Task: among 10 films with (110) faces, find one with an ionisation energy of 7.26 eV, within 0.20 eV. Each candidate is calculated in turn with LDA in SIESTA. The structures come from an earlier relaxation with r2SCAN.

The band gap of every candidate is known from earlier calculations. Here they are.

| candidate | crystal structure | film | band gap (eV) |
|---|---|---|---|
| ZrTiO4(110) | C2/m | 11.0 Å | 3.198 |
| TaRhO4(110) | I4_1md | 9.5 Å | 0.293 |
| SnSiO4(110) | C222_1 | 10.2 Å | 2.450 |
| LiGe2N3(110) | Cmc2_1 | 14.3 Å | 2.578 |
| Cs2TlMoF6(110) | Fm-3m | 10.1 Å | 0.487 |
| CaBrCl(110) | P2/m | 14.2 Å | 4.334 |
| Ga2SeS(110) | Pmn2_1 | 10.4 Å | 1.420 |
| NbN(110) | I4_1md | 17.5 Å | 0.248 |
| Mg2SeS(110) | P4/mmm | 13.3 Å | 2.089 |
| BN(110) | zinc blende | 3.8 Å | 0.349 |

The rule for films with (110) faces is simple. A larger band gap mostly comes with a higher ionisation energy. So band gap guides the search.

The calculation for BN(110) comes first. It gives an ionisation energy of 6.51 eV.

Below the target. The next candidate, Cs2TlMoF6(110), has a larger band gap of 0.487 eV. It gives 3.02 eV.

Cs2TlMoF6(110) went the wrong way, against the rule of thumb. The band gap alone does not decide the result. We continue. A larger band gap is called for, as the last value was too low. For ZrTiO4(110), with a band gap of 3.198 eV, the calculation gives 7.27 eV.

This crystal matches the target. The search ends.